The objective was a Fermi velocity of 4.67 ×10⁵ m/s (tolerance 0.01 ×10⁵ m/s) for TiSi (Cmmm), adjusted through the strain along [001] under uniaxial stress. Runs were done in Quantum ESPRESSO 7.5 with r2SCAN. The structures were not relaxed in these runs. They had been relaxed earlier with PBE. The calculations could be set up at -2.4, -1.6, -0.8 and 0 % and at no other settings.

At 0 %, the initial run yielded 4.73 ×10⁵ m/s.

The initial setting was at one end of the range, and the result was too high. All remaining candidates lay on one side of it. The next run used -0.8 % and gave 4.67 ×10⁵ m/s. The result met the target of 4.67 ×10⁵ m/s within the tolerance, so no further runs were made.